At which pressure does ZrO2 (fluorite) attain a mean nearest-neighbour distance of 2.1762 Å, within 0.0010 Å? The question was addressed by a series of r2SCAN+rVV10 calculations in VASP 6.6.1. Calculations are available only at 0, 3, 6 and 9 GPa.

At 3 GPa, the first calculation yielded 2.1921 Å.

As the result is too high and pressure usually brings the atoms closer together, the search was moved accordingly. With 9 GPa, 2.1769 Å was obtained.

The target of 2.1762 Å is thereby met within the tolerance, and the search was stopped.